**Which of the crystals of four elements had the wanted maximum zone-centre phonon frequency without LO shift**

Which of 11 crystals of four elements had a maximum zone-centre phonon frequency without LO shift of 722.5 cm⁻¹, within 30.0 cm⁻¹? The maximum zone-centre phonon frequency without LO shift was calculated for one candidate at a time with PBEsol in VASP.

Previous calculations supplied the starting point, namely the mean nearest-neighbour distance of each candidate, listed here.

```json
[
  {"candidate": "Ag2HgSnSe4 (I-42m)", "mean nearest-neighbour distance (Å)": 2.5954},
  {"candidate": "CuAuBiSb (P3m1)", "mean nearest-neighbour distance (Å)": 2.6934},
  {"candidate": "HfTi2SnO8 (P2)", "mean nearest-neighbour distance (Å)": 1.9465},
  {"candidate": "KScHf2O6 (P4/mmm)", "mean nearest-neighbour distance (Å)": 2.1620},
  {"candidate": "SrLi4Se2I2 (P4/mmm)", "mean nearest-neighbour distance (Å)": 2.6794},
  {"candidate": "La2MgHfO6 (R-3)", "mean nearest-neighbour distance (Å)": 2.1172},
  {"candidate": "Ba2BiPO6 (Fm-3m)", "mean nearest-neighbour distance (Å)": 2.0315},
  {"candidate": "In4SbAs2P (P3m1)", "mean nearest-neighbour distance (Å)": 2.6283},
  {"candidate": "LiGePO4 (I-4)", "mean nearest-neighbour distance (Å)": 1.7112},
  {"candidate": "Zn2Cd3Se2S3 (Cm)", "mean nearest-neighbour distance (Å)": 2.4286},
  {"candidate": "LaHfNO2 (Pmma)", "mean nearest-neighbour distance (Å)": 2.1362}
]
```

Among crystals of four elements, a larger mean nearest-neighbour distance had mostly gone together with a lower maximum zone-centre phonon frequency without LO shift in earlier results. The search made use of this.

The calculation for LiGePO4, the first candidate, gave 959.0 cm⁻¹. With the result too high, the next pick was HfTi2SnO8, whose mean nearest-neighbour distance was larger at 1.9465 Å. It gave 799.1 cm⁻¹. A linear estimate from the last two results pointed to a mean nearest-neighbour distance of roughly 2.0592 Å. The closest candidate left was Ba2BiPO6 (2.0315 Å), which gave 735.1 cm⁻¹. That was close enough to 722.5 cm⁻¹, so this crystal was the one the search had been looking for. It took three runs.